For HfNiGe2 (Pmn2_1), the goal is a transverse strain of 0.566 %, with a tolerance of 0.060 %. The setting to vary is the strain along [001] under uniaxial stress, and each run is a PBEsol calculation in Quantum ESPRESSO 7.5. The available runs cover -2.4, -1.2, +1.2 and +2.4 % and nothing in between.

A first run at −1.2 % returns 0.251 %.

It is known that a crystal that is stretched in one direction usually shrinks across it. With the current value too low, the search moves to −2.4 % and obtains 0.537 %. This lies close enough to the target to end the search.